The goal is a crystal with a band gap of 3.0 eV. A deviation of up to 0.1 eV is accepted. There are 9 crystals of space group P4/mmm to choose from. We calculate them one by one with r2SCAN in Quantum ESPRESSO 7.5. These calculations start from structures relaxed beforehand with PBEsol. We already know the mean atomic mass of every candidate. The values are listed here.

```
candidate  mean atomic mass (u)
NaLaTi2O6                 35.36
LiLaTi2O6                 33.76
CsRbMg2F6                 38.10
Mg2HfTiO6                 37.10
BaMnAu2                  146.55
Ag2PdBr4                  91.68
KLaTi2O6                  36.97
YH2F                      27.48
Ba2ZrTiO6                 50.97
```

The choice follows a trend seen in earlier results for crystals of space group P4/mmm. Those with a higher mean atomic mass mostly have a smaller band gap.

The search begins with LiLaTi2O6, which gives a band gap of 2.6 eV.

The result is too low. We turn to a lower mean atomic mass and choose YH2F (27.48 u). It yields 3.0 eV.

This is the crystal that was sought.